### Search among films with (10-10) faces by ionisation energy

An ionisation energy of 4.60 eV, within 0.08 eV, is the target for a search among 10 films with (10-10) faces. Each candidate is calculated in turn with LDA in GPAW. Structural relaxation had been carried out separately, with r2SCAN, prior to these calculations. For each candidate, the band gap has been obtained in earlier calculations. The values are as follows.

| candidate | crystal structure | film | band gap (eV) |
|---|---|---|---|
| ZnS(10-10) | wurtzite | 9.8 Å | 2.16 |
| HgSe(10-10) | P3_121 | 13.5 Å | 1.04 |
| AlP(10-10) | wurtzite | 10.0 Å | 1.79 |
| SiO2(10-10) | R32 | 4.6 Å | 4.01 |
| Ge(10-10) | P6_3/mmc | 10.4 Å, H-capped | 0.66 |
| ZnSe(10-10) | P6_3mc | 6.9 Å | 1.55 |
| GeSn(10-10) | wurtzite | 7.5 Å, H-capped | 0.69 |
| Al2GaB3N6(10-10) | P31m | 12.8 Å | 2.58 |
| SiC(10-10) | wurtzite | 8.0 Å, H-capped | 2.85 |
| KSnAs(10-10) | P6_3mc | 7.1 Å | 0.36 |

The choice is guided by earlier results for films with (10-10) faces, in which a larger band gap mostly came with a higher ionisation energy.

1. For HgSe(10-10), the first candidate, an ionisation energy of 6.01 eV is obtained.
2. With the result too high, KSnAs(10-10) is calculated next, as its band gap of 0.36 eV is smaller. The value obtained is 3.34 eV.
3. A straight line through the last two results puts the target at a band gap of about 0.68 eV. Of the remaining candidates, GeSn(10-10) comes nearest (0.69 eV) and gives 4.64 eV.

This crystal is therefore the one sought, and the search ends after three runs.